Which strain along [11-20] under uniaxial stress gives Sc2GaInO6 (R3) a density of 5.268 g/cm³, within 0.004 g/cm³? Runs with MACE-MPA-0 in MACE settle it. The available settings are -2.4, -1.2, 0, +1.2 and +2.4 %, and no others can be run.

At +2.4 % the result is 5.180 g/cm³. The value so far is too low. Since stretching a crystal usually lowers its density, the next setting is +1.2 %. It gives 5.203 g/cm³. The last two results, joined by a straight line, hit the target at about -2.2 %. A run at -2.4 %, the nearest setting, gives 5.266 g/cm³. This meets the target of 5.268 g/cm³ within the tolerance, and the search ends after three runs.